Question: what strain along [001] under uniaxial stress gives PdPtGe2 (Pmc2_1) a mean nearest-neighbour distance of 2.4965 Å, within 0.0008 Å? Runs at several settings with PBEsol in GPAW answer it. Only the following settings can be run: 0, +1, +2 and +3 %.

A first calculation at 0 % gives 2.4852 Å. Current value: too low. Because stretching a crystal usually moves its atoms apart, the search moves toward +1 %. Result: 2.4905 Å. From the last two results, a straight line meets the target at roughly +2.1 %. The run at +2 %, the closest available, gives 2.4960 Å. That is close enough to the target 2.4965 Å, and the search ends after three runs.